At what strain along [100] under uniaxial stress does the uniaxial stress of Si2GeO6 (C2) come to 0.98 GPa, within 0.10 GPa? I answered this with PBE calculations in VASP 6.6.1. Because the available runs cover just -1.5, -0.75, +0.75 and +1.5 %, the question can only be answered to the resolution of these settings.

I started at -0.75 %, which gives -0.44 GPa.

It is known that more stretching needs more tensile stress. As the result up to this point was too low, this pointed towards +1.5 %, which gave 1.00 GPa. This is within the tolerance, so the search ended here.